**Which of the crystals of space group Cmmm that contain nickel reaches the target density of states near the Fermi level**

We ask which of 8 crystals of space group Cmmm that contain nickel has a density of states near the Fermi level of 0.789 states/eV per atom, within 0.040 states/eV per atom, and calculate the density of states near the Fermi level one candidate at a time with WC in GPAW. Before these calculations, we relax the crystal structures with PBEsol. The following table lists the mean atomic mass, known beforehand for every candidate.

```
candidate   mean atomic mass (u)
ZrNbNi4Si4                 53.12
Ni5Pd2Pt                   87.67
TaAlNi                     88.88
Fe2Ni5Pt                   75.03
ZrHfNi4Si4                 61.68
Fe3Ni2Pt                   80.00
Ni2PtRu3                  102.61
MnNi7                      58.22
```

The choice follows a trend in earlier results for crystals of space group Cmmm that contain nickel: a higher mean atomic mass usually comes with a higher density of states near the Fermi level.

We begin with Ni2PtRu3, which gives 1.621 states/eV per atom.

The result exceeds the target. We therefore pick Fe2Ni5Pt, whose mean atomic mass is lower at 75.03 u, and obtain 0.771 states/eV per atom.

It is the crystal the search is after, so no further candidate is checked.